The maximum instantaneous d-shell moment should be 1.81 μB, within 0.01 μB. Candidates: 11 crystals that contain tungsten, calculated in turn with PBEsol+DMFT in w2dynamics. The calculations used structures previously relaxed with r2SCAN. The calculations assume a paramagnet at 600 K.

Earlier calculations give the maximum lasting d-shell moment of each candidate:

| candidate | structure | max. lasting moment of a d shell (μB) |
|---|---|---|
| Lu2WMoO8 | Immm | 1.821 |
| V2W | I4/mmm | 0.220 |
| WMoSi4 | P4/nmm | 0.000 |
| WMo | P4/nmm | 0.039 |
| TiNbWC3 | P3m1 | 0.056 |
| WMoSiGe3 | Amm2 | 0.041 |
| TaNbW2 | Pmmm | 0.088 |
| TaWMoN3 | R3 | 0.117 |
| VW2Si6 | Fmmm | 0.212 |
| TaNbWC3 | P3m1 | 0.000 |
| Ti2W3N5 | P-6m2 | 0.039 |

In earlier results for crystals that contain tungsten, maximum lasting d-shell moment and maximum instantaneous d-shell moment mostly rise together: a larger maximum lasting d-shell moment goes with a larger maximum instantaneous d-shell moment. The next candidate is chosen on that basis. Starting with TaNbW2: 1.71 μB. Below target. Next is V2W, with a larger maximum lasting d-shell moment of 0.220 μB: 1.85 μB. From the last two results on a straight line, the target lies at about 0.182 μB in maximum lasting d-shell moment. The run on VW2Si6 (0.212 μB) gives 1.80 μB. This crystal is the one that was looked for, and the search ends.